## Finding the share of Cl replaced by Br that gives CdCl2 (R-3m) the wanted lattice parameter c

The question here is at which share of Cl replaced by Br the lattice parameter c of CdCl2 (R-3m) reaches 18.204 Å, within 0.070 Å. We answer it with PBE+D3(BJ) calculations in the unnamed plane-wave code. The available settings are 0, 33.3, 50, 83.3 and 100 %, and no others can be run.

At 83.3 %, the first calculation gives 18.774 Å. That is too high, and from one run we cannot tell which way to go, so the second run is at 100 %. It gives 18.923 Å.

From a straight line through the last two points, the target should be at roughly 19 %. At 33.3 %, the nearest setting, we get 18.206 Å. That lands within the tolerance, so we are done after three runs.